Setting the band gap of ZnTe (zinc blende) through the shear strain between [110] and [001]

The question is at which shear strain between [110] and [001] the band gap of ZnTe (zinc blende) reaches 2.56 eV, within 0.01 eV. It is answered by calculations with HISS in the unnamed code. At settings other than 0, +1.2, +2.4 and +3.6 %, no runs could be done.

The first run, at 0 %, gives 2.65 eV. The value from the first run is too high, and that run used the extreme setting. Accordingly, the search continues on the one remaining side with +2.4 %, which gives 2.56 eV. Since this value satisfies the tolerance, the search terminates after two runs.